At which strain along [010] under uniaxial stress does the minimum direct gap of CaF2 (Pnma) reach 7.702 eV, within 0.005 eV? Calculations with PBEsol in GPAW answer this. The settings open to calculation are -3, -2, -1 and 0 %, and no others.

At −3 % the result is 7.769 eV. Because the first run, at the end of the range, already came out too high, the search moves to the remaining side and continues with −2 %: 7.739 eV. A linear estimate through the last two results gives about −0.8 %. Nearest available is −1 %: 7.704 eV. This meets the target within the tolerance. The search ends after three runs.